## Searching among crystals that contain beryllium for a set value of maximum zone-centre phonon frequency without LO shift

We look for a crystal among 10 crystals that contain beryllium whose maximum zone-centre phonon frequency without LO shift is 555 cm⁻¹, to within 10 cm⁻¹. Each candidate is calculated in turn, using r2SCAN in the unnamed code. For each candidate, the volume per atom is already available from earlier calculations. These values are collected in the following table.

```
candidate,structure,volume per atom (Å³)
ZnBeS2,I-42d,16.8
Zn3BeS4,P-43m,18.2
Na2Be2O3,P2_1/c,8.9
Be3CdSeS3,R3m,17.5
BeCd2Se3,Cc,24.2
MgBeGe2As4,I-4,22.2
BeCdSeS,Pmm2,20.9
Be2GaCuS4,I-42m,16.4
Be4S3O,P-43m,12.2
BeAl2SiAs4,I-42m,20.9
```

Earlier results indicate a rule for crystals that contain beryllium. Those with a larger volume per atom mostly show a lower maximum zone-centre phonon frequency without LO shift. The search relies on this rule.

The calculation for BeAl2SiAs4 comes first. It yields 502 cm⁻¹.

The value is below the target. The next candidate needs a smaller volume per atom. Zn3BeS4 has 18.2 Å³ and gives 490 cm⁻¹.

The result for Zn3BeS4 runs against the rule. Clearly volume per atom is not the only factor. Since the value is too low, the search moves to Be2GaCuS4, whose volume per atom is smaller at 16.4 Å³. Its result is 557 cm⁻¹.

This matches the target of 555 cm⁻¹ within the tolerance. It is the crystal that was sought.